The task is to find which of 10 crystals that contain gallium has an elastic constant C13 of 115 GPa, within 3 GPa. The elastic constant C13 is calculated one candidate at a time with PET-OMAD-S in UPET. Previous calculations provide the mean nearest-neighbour distance of all candidates, as follows:

\begin{tabular}{lr}
\hline
candidate & mean nearest-neighbour distance (Å) \\
\hline
Ga3In5N8 (P-4) & 2.021 \\
AgGaS2 (I-42d) & 2.342 \\
Al3Ga2BP6 (P3m1) & 2.258 \\
Ga2TeS (P4/mmm) & 2.751 \\
CaAl2Ga2 (P-3m1) & 2.676 \\
GaAgSe2 (I-42d) & 2.470 \\
Li2AlGaSe4 (I-4) & 2.431 \\
GaBAs2 (P-4m2) & 2.208 \\
GaInSe2 (P4/mmm) & 2.819 \\
VGaC2 (P6\_3mc) & 1.899 \\
\hline
\end{tabular}

Among crystals that contain gallium, a larger mean nearest-neighbour distance has mostly gone with a lower elastic constant C13 in earlier results. I used that to guide the choice.

For the first run I took AgGaS2, and the result is 58 GPa.

Too low, so the next choice is a crystal whose mean nearest-neighbour distance is smaller. That is VGaC2, at 1.899 Å, and it comes out at 116 GPa.

That is close enough to 115 GPa, so the search stops with this crystal.